Goal for Zn (hcp): find the pressure that gives a volume per atom of 13.39 Å³, to within 0.10 Å³. Runs are done in GPAW at the PBEsol level. We can set up runs at 0, 5, 10, 15 and 20 GPa and at no other setting.

Starting at 0 GPa, the calculation gives 14.07 Å³. Pressure lowers the volume per atom. With the value too high, that points to 5 GPa as the next setting. Result: 13.40 Å³. This meets the target of 13.39 Å³. Search ends.